The question was which of 11 crystals of four elements has a formation energy of -0.986 eV/atom, within 0.040 eV/atom. We calculated the formation energy for one candidate at a time with PBE+D3(BJ) in GPAW.

We used the known mean atomic mass of the candidates, listed here.

\begin{tabular}{lrr}
\hline
candidate & structure & mean atomic mass (u) \\
\hline
ZrPt3Te3Se5 & P3m1 & 121 \\
Bi4Sb2Te6Se3 & Cm & 139 \\
TaWTe3Se & Pm & 138 \\
ScAlB10N12 & Imm2 & 15 \\
VSbAs2Cl2 & P-6m2 & 66 \\
Mo4TeSe6S & Pm & 85 \\
ZnCdTeSe & Pmm2 & 96 \\
CaZn2CdBr8 & P-1 & 77 \\
YInTe2Cl2 & Pc & 88 \\
W3MoSe4S4 & P-6m2 & 91 \\
ZrHfV2Te8 & P2/m & 116 \\
\hline
\end{tabular}

Among crystals of four elements, a higher mean atomic mass had mostly gone with a higher formation energy in earlier results, and we chose candidates accordingly.

The first candidate was ZrPt3Te3Se5, and its formation energy came out as -0.597 eV/atom. The value was above the target. We moved to a lower mean atomic mass and took Mo4TeSe6S (85 u), which gave -0.666 eV/atom. Since the result was too high, we chose VSbAs2Cl2, with a lower mean atomic mass (66 u). Its result was -0.245 eV/atom. This went the wrong way for VSbAs2Cl2, contrary to the rule of thumb. Clearly the mean atomic mass did not account for everything, and the search continued. Since the result was too high, we chose ScAlB10N12, with a lower mean atomic mass (15 u). Its result was -0.993 eV/atom. That matched the target of -0.986 eV/atom, and no further crystals were checked.